Calculations with LDA in CP2K determine the strain along [11-20] under uniaxial stress at which YHSe (P-6m2) has a uniaxial stress of -4.66 GPa, to within 0.40 GPa. Runs are available only at -2.4, -1.2, +1.2 and +2.4 %.

At +2.4 % the result is 4.13 GPa.

Current result: too high. Because more stretching needs more tensile stress, the search moves to +1.2 %. Result: 2.13 GPa.

By a linear estimate the target lies at about -2.9 %. The next run is at the nearest available setting, -2.4 %: -4.66 GPa.

This meets the target. Result: -2.4 %, -4.66 GPa, after three runs.